We look for the shear strain between [100] and [001] that brings the mean nearest-neighbour distance of Ba2TaAlO6 (P4/mmm) to 2.140 Å, with a tolerance of 0.001 Å. The calculations use PBE as implemented in VASP 6.6.1. The calculations are limited to a fixed set of settings, namely 0, +1.8, +3.6 and +5.4 %.

A first calculation at 0 % yields 2.148 Å. Next came +3.6 %, which gave 2.139 Å. It was chosen because the first run, made at the outermost setting, had produced a value that was too high, leaving only the settings on one side. With the result inside the tolerance around the target of 2.140 Å, the search is complete. If we interpolate between the runs, the point where the result equals 2.140 Å lies near +3.20 %.